The aim is to find the thickness of a film with (100) faces that brings the minimum direct gap of Al2O3 (C2/m) to 5.435 eV, within a tolerance of 0.010 eV. The calculations are carried out with r2SCAN in VASP 6.6.1. Only the settings 5.7, 11.5, 17.2 and 22.9 Å were available for the calculations.

The series began at 5.7 Å, with a result of 5.216 eV. Because the first run was made at the extreme setting and its result was too low, the search can proceed in one direction only. The run at 17.2 Å followed and gave 5.474 eV. The target is enclosed by the runs at 5.7 Å and 17.2 Å. A run at 11.5 Å, which lies between them, gave 5.435 eV. This result falls within the accepted tolerance around the target of 5.435 eV. No further setting was tested.